Matching a target basal-plane thermal expansion coefficient at 300 K within a set of elemental crystals

Using PBEsol in VASP 6.6.1, we look for a crystal with a basal-plane thermal expansion coefficient at 300 K of 4.1 ×10⁻⁶/K, within 0.2 ×10⁻⁶/K, among 8 elemental crystals. The candidates are calculated one by one.

The table below lists the Debye temperature for each candidate, taken from earlier calculations.

\begin{tabular}{lrr}
\hline
candidate & structure & elastic Debye temperature (K) \\
\hline
C & P6\_3/mmc & 2240 \\
As & R-3m & 305 \\
Ca & P6\_3/mmc & 221 \\
Si & P6\_3/mmc & 620 \\
Os & hcp & 482 \\
Sn & P6\_3/mmc & 201 \\
Lu & hcp & 200 \\
Ir & R-3m & 400 \\
\hline
\end{tabular}

Earlier results tell us something useful here: among elemental crystals, the basal-plane thermal expansion coefficient at 300 K is mostly smaller when the Debye temperature is higher. The choice of candidates follows this trend. For Ir, our first candidate, the calculation gives 6.1 ×10⁻⁶/K. The result is above the target. We therefore pick a crystal with a higher Debye temperature, Si (620 K), and get 1.8 ×10⁻⁶/K. From a linear estimate based on the last two runs, the target should lie at a Debye temperature near 502 K. The closest candidate left is Os, with 482 K. Its result is 4.2 ×10⁻⁶/K. That is close enough to the target of 4.1 ×10⁻⁶/K, so the search ends with this crystal after three runs.